Screening crystals of three elements by Debye temperature

In this exercise, the Debye temperature of 10 crystals of three elements is calculated one candidate at a time, using PET-OMAD-S in UPET 0.3.1, until one comes within 10.00 K of 270.47 K.

For each candidate the mean nearest-neighbour distance is known from earlier work, and the values are shown below.

```
candidate          mean nearest-neighbour distance (Å)
InPd2Ge (Pmn2_1)                                 2.567
LiTi2N3 (Cmcm)                                   1.930
Cd4Te3S (P-43m)                                  2.655
SrAuO2 (P4/mmm)                                  2.245
TiV2N (P4/nmm)                                   2.112
Mg3Cd5Si4 (P-43m)                                2.736
Zr3Hf4N7 (R-3m)                                  2.241
SrPt2Si (P6_222)                                 2.548
Zn3CdO4 (P3m1)                                   1.985
Ga3In2P5 (R3m)                                   2.402
```

Earlier results for crystals of three elements show that those with a larger mean nearest-neighbour distance mostly have a lower Debye temperature, and we use this to guide the choice.

We start with Zr3Hf4N7. Its Debye temperature is calculated to be 529.96 K.

The result is above the target, so we move to a crystal with a larger mean nearest-neighbour distance. We choose Mg3Cd5Si4 (2.736 Å), which gives 276.44 K.

That matches the target of 270.47 K within the tolerance, and the search is complete after two runs.